Among 11 crystals that contain niobium, one with a formation energy of -0.638 eV/atom, within 0.100 eV/atom, is sought. Candidates are calculated one at a time with PBEsol in ABINIT.

Each candidate's mean nearest-neighbour distance is known from earlier calculations and appears in the following table.

```
candidate  structure  mean nearest-neighbour distance (Å)
Ca2ScNbO6     P4/mmm                               2.0969
LiNbO3          P4mm                               1.9255
Ta3Nb          Fm-3m                               2.8404
NbSiC2           R3m                               1.9533
ScNbSi2O8      I-4m2                               1.6993
Sr2NbBiO6       I4/m                               2.1355
Li2TaNbO6         R3                               1.9257
Na2TaNbO6      Fm-3m                               2.1323
ScNbGe2O8      I-4m2                               1.8008
Nb2Ag           Fmmm                               2.7450
HfNbMo2C2       P3m1                               2.1475
```

Within crystals that contain niobium, mean nearest-neighbour distance and formation energy mostly rise together in earlier results, with a larger mean nearest-neighbour distance giving a higher formation energy. This guides which candidate comes next.

The search starts with Ca2ScNbO6, which gives -3.063 eV/atom.

Too low, so the search moves to a larger mean nearest-neighbour distance. Nb2Ag, at 2.7450 Å, gives 0.065 eV/atom.

Since the value is too high, HfNbMo2C2 follows, with its smaller mean nearest-neighbour distance of 2.1475 Å. The result is -0.432 eV/atom.

That lies above the target. Choosing a smaller mean nearest-neighbour distance leads to Na2TaNbO6, at 2.1323 Å, which gives -2.624 eV/atom.

The value falls short, so the next candidate has a larger mean nearest-neighbour distance: Sr2NbBiO6 (2.1355 Å), giving -2.514 eV/atom.

The results and the rule behind the search point to a mean nearest-neighbour distance between 2.1355 Å and 2.1475 Å, and none of the untried candidates lies within that range. Of the crystals computed in five runs, HfNbMo2C2 came closest, at -0.432 eV/atom.